The search covers 8 films with (001) faces, looking for a surface energy of 0.80 J/m² give or take 0.06 J/m². Each candidate is calculated in turn, with PBEsol in GPAW. The table lists the mean nearest-neighbour distance for each candidate, taken from earlier calculations.

\begin{tabular}{lrrr}
\hline
candidate & crystal structure & film & mean nearest-neighbour distance (Å) \\
\hline
MnSi(001) & P2\_13 & 9.0 Å & 2.318 \\
NbGaSi2(001) & P2\_1 & 15.0 Å & 2.544 \\
Pd(001) & fcc & 21.3 Å & 2.734 \\
CaAg(001) & Cmcm & 13.7 Å & 2.947 \\
MoGe2(001) & I4/mmm & 12.3 Å & 2.657 \\
KI(001) & rock salt & 10.5 Å & 3.474 \\
LuBi(001) & rock salt & 6.1 Å & 3.067 \\
MnSe(001) & rock salt & 7.9 Å & 2.601 \\
\hline
\end{tabular}

In earlier results for films with (001) faces, the surface energy was mostly lower where the mean nearest-neighbour distance was larger. This rule, limited to films with (001) faces, informs the selection. First candidate: Pd(001). It gives 1.90 J/m². Above the target, so the search moves to a larger mean nearest-neighbour distance. KI(001), with 3.474 Å, gives 0.10 J/m². Linear estimate from the last two results: a mean nearest-neighbour distance of about 3.186 Å. The closest remaining candidate is LuBi(001), at 3.067 Å. It gives 0.56 J/m². Joining the last two points with a straight line gives a mean nearest-neighbour distance near 2.855 Å. CaAg(001), with 2.947 Å, is nearest among the rest and gives 0.77 J/m². This crystal is the one sought. The search is complete after four runs.